### Which value of the pressure gives HfTiMo2 (P2/m) the wanted Fermi velocity

We sought the pressure at which the Fermi velocity of HfTiMo2 (P2/m) reaches 4.277 ×10⁵ m/s, within 0.008 ×10⁵ m/s. The Fermi velocity was calculated with r2SCAN in VASP 6.6.1. Only 0, 1.5, 3, 4.5 and 6 GPa are available as settings for the runs.

Starting at 6 GPa, we obtain 4.397 ×10⁵ m/s.
An extreme setting was tried first. It gave a value that was too high, which left settings on one side only. The second run, with 3 GPa, gave 4.315 ×10⁵ m/s.
The linear estimate is 1.6 GPa. The nearest setting we can use is 1.5 GPa. It gives 4.273 ×10⁵ m/s.
This meets the target within the tolerance. The search required three runs.